Goal: find the biaxial strain in the (100) plane at which the density of Cu2ZnSnSe4 (I-4) reaches 5.687 g/cm³, within 0.005 g/cm³. Calculations with PBEsol in GPAW. Runs are possible only at 0, +1, +2 and +3 %.

The starting run, at 0 %, yields 5.728 g/cm³. Current result: too high. Because stretching a crystal usually lowers its density, +2 % is the setting to try next. The run gives 5.652 g/cm³. The last two runs put the target at about +1.1 % on a straight line. The closest setting, +1 %, gives 5.689 g/cm³. Close enough to the target of 5.687 g/cm³. Search finished.